Finding a target band gap among crystals of four elements

Which of these 13 crystals of four elements reaches a band gap of 1.898 eV, to within 0.100 eV? Candidates were calculated one by one, PBEsol in ABINIT 10.8.3.

For guidance, the known mean atomic mass of every candidate is listed below.

```
candidate   structure  mean atomic mass (u)
Li2TiSiO5      P4/nmm                    19
GaInAsN            Cm                    68
ZnGeBi2O6          R3                    65
Li2LuYF8          I-4                    36
YScAl2O6        I-42m                    28
Ba2HfTiS6       Fm-3m                    69
SnPb2SeS2       P-3m1                   113
YGa2InO6        P-3m1                    44
LuCuNCl          P3m1                    72
Ga2InBiO6       P-3m1                    56
Cs2TaNbO6       Fm-3m                    64
SrCaTi2O6      P4/mmm                    32
ZnSn4Te4Se        R3m                   113
```

For crystals of four elements, previous results show a trend: higher mean atomic mass, mostly smaller band gap. The choice of candidates follows it. First candidate: Li2LuYF8, with a band gap of 7.460 eV. That is above target. Next is SnPb2SeS2, with a higher mean atomic mass of 113 u. Result: 0.000 eV. Since the value is too low, a lower mean atomic mass is needed. Ba2HfTiS6, with 69 u, gives 0.000 eV. That is below target. Next is YGa2InO6, with a lower mean atomic mass of 44 u. Result: 1.904 eV. This crystal meets the target within the tolerance. Total: four runs.